**Searching crystals of space group P4/mmm that contain magnesium for a given Young's modulus**

Among 13 crystals of space group P4/mmm that contain magnesium, one is wanted with a Young's modulus of 36.9 GPa, give or take 3.0 GPa. The Young's modulus comes from PET-MAD-S 1.6 calculations in UPET 0.3.1, run for one candidate at a time.

For each candidate, the mean nearest-neighbour distance is known from earlier calculations:

```
candidate   mean nearest-neighbour distance (Å)
Mg2SnPCl3                                  2.71
MgHgS2                                     2.69
CaMgS2                                     2.74
RbMg2TlF6                                  2.20
SrMg2Al                                    3.14
CaLiMg2                                    3.13
BaMg2Pb                                    3.34
MgAl                                       2.96
MgZn3Sb2S                                  2.64
Mg2AgAu                                    2.84
MgPbS2                                     2.84
MgSnTeSe                                   2.97
La2MgInAg4                                 3.12
```

Among crystals of space group P4/mmm that contain magnesium, a larger mean nearest-neighbour distance has mostly gone with a lower Young's modulus in earlier results. That is a useful guide for picking the next candidate.

A first calculation for Mg2SnPCl3 yields a Young's modulus of 69.1 GPa.

Since the result is above the target, a crystal with a larger mean nearest-neighbour distance comes next. MgSnTeSe, at 2.97 Å, gives 72.6 GPa.

This does not follow the rule of thumb: MgSnTeSe moves away from the target. Other factors besides the mean nearest-neighbour distance play a part, so more candidates are tried. To bring the value down, a crystal with a larger mean nearest-neighbour distance is needed. SrMg2Al, with a mean nearest-neighbour distance of 3.14 Å, gives 48.7 GPa.

To bring the value down, a crystal with a larger mean nearest-neighbour distance is needed. BaMg2Pb, with a mean nearest-neighbour distance of 3.34 Å, gives 35.4 GPa.

This is the crystal that was being looked for, so the search ends here.